**Screening crystals that contain tungsten for a target mean nearest-neighbour distance**

We sought, among 15 crystals that contain tungsten, a crystal with a mean nearest-neighbour distance of 1.7942 Å to within 0.0300 Å. Candidates were calculated one after another with SevenNet-l3i5 using SevenNet.

The following table gives the known mean atomic mass of each candidate.

```
candidate,mean atomic mass (u)
ZrTi2WO8 (Pmmm),41.6
NbWC2 (P-6m2),75.2
WP2 (I4/mcm),81.9
MnWB8 (P2/m),32.5
YbTiWO6 (P4mm),55.6
LiWO3 (R-3c),47.8
CrW3O12 (I4mm),49.7
ReW (Cmmm),185.0
W3TeO12 (Pmm2),54.4
HfWO5 (Pmn2_1),63.2
NiPtW2 (Pmmm),155.4
Ba2ZnWO6 (Fm-3m),62.0
AlWSeS3 (Amm2),64.3
FeW (CsCl type),119.8
ReW3O12 (P4/mmm),58.1
```

Among crystals that contain tungsten, a higher mean atomic mass has mostly been found together with a larger mean nearest-neighbour distance in earlier results, and the selection of candidates was guided accordingly.

The first candidate, LiWO3, gives a mean nearest-neighbour distance of 1.9946 Å. As the result exceeds the target, we turned to a crystal with a lower mean atomic mass, namely MnWB8 (32.5 u), which yields 1.8050 Å. With the tolerance met, this crystal is identified as the one sought.